Runs with PBEsol in VASP 6.6.1 were used to locate the strain along [0001] under uniaxial stress at which the mean nearest-neighbour distance of CoPtO2 (R-3m) equals 1.922 Å to within 0.001 Å. Only -1.5, 0, +1.5 and +3 % are available as settings for the runs.

The first run is at 0 % and gives 1.912 Å.

So far the value is too low. The next setting follows from the fact that stretching a crystal usually moves its atoms apart, which points to +1.5 %. Its result is 1.922 Å.

With this result inside the tolerance, the search is complete after two runs.